Looking for a target formation energy among crystals of space group R3m that contain phosphorus

This search goes through 14 crystals of space group R3m that contain phosphorus to find one with a formation energy of −0.2053 eV/atom, within 0.0200 eV/atom. The formation energy is calculated for one candidate at a time, using PBE in Quantum ESPRESSO. Here are the candidates with their known mean atomic mass:

```
candidate   mean atomic mass (u)
MgSnP2                     51.24
Al4AsP2N                   32.35
Al7As3P4                   38.40
AlB4PN4                    15.72
Ga7As3P4                   59.77
In7As3P4                   82.31
Sb2AsP                     87.35
Ga7AsP6                    53.49
AlGa2In2P5                 55.09
GaIn3Sb2P2                 89.96
AlInP2                     50.94
Ga3InSb2P2                 78.68
GaInP2                     61.62
Al3Ga4P7                   41.19
```

Earlier results for crystals of space group R3m that contain phosphorus show that those with a higher mean atomic mass mostly have a higher formation energy. We use that to pick the next candidate.

1. First up is AlGa2In2P5, with a formation energy of −0.3584 eV/atom.
2. Since that falls short, we go for a higher mean atomic mass. Ga3InSb2P2, with a mean atomic mass of 78.68 u, gives −0.1951 eV/atom.

Ga3InSb2P2 meets the target with −0.1951 eV/atom, close enough to −0.2053 eV/atom. That took two runs.